### Picking out one of the crystals that contain tantalum by its mean nearest-neighbour distance

The question is which of 12 crystals that contain tantalum has a mean nearest-neighbour distance of 2.21 Å, within 0.02 Å. We calculate the mean nearest-neighbour distance with LDA in Quantum ESPRESSO 7.5, one candidate at a time.

For each candidate the mean atomic mass is already available, as listed below.

```
candidate,structure,mean atomic mass (u)
TaNbW2Mo2,Amm2,139
TaCuIr3W,R3m,167
TaWTeS3,P3m1,98
TaRu3,Cu3Au type,121
TaCuWMo3,R3m,119
TaAgO3,Fd-3m,67
Rb3TaO8,I-42m,47
Zr2TaNbN4,P-6m2,64
HfTaC2,P4/mmm,96
NaTaO3,cubic perovskite,50
TaNbSi,P3m1,101
Sr2TaBiO6,P4/mmm,66
```

Among crystals that contain tantalum, a higher mean atomic mass has mostly gone with a larger mean nearest-neighbour distance in earlier results, so we can use the mean atomic mass as a guide.

We start with TaCuWMo3, and its mean nearest-neighbour distance comes out at 2.64 Å. We're over the target, so the next candidate should have a lower mean atomic mass. Zr2TaNbN4 has 64 u, and it comes out at 2.20 Å. That is within the tolerance, so this crystal is the one we were looking for, found after two runs.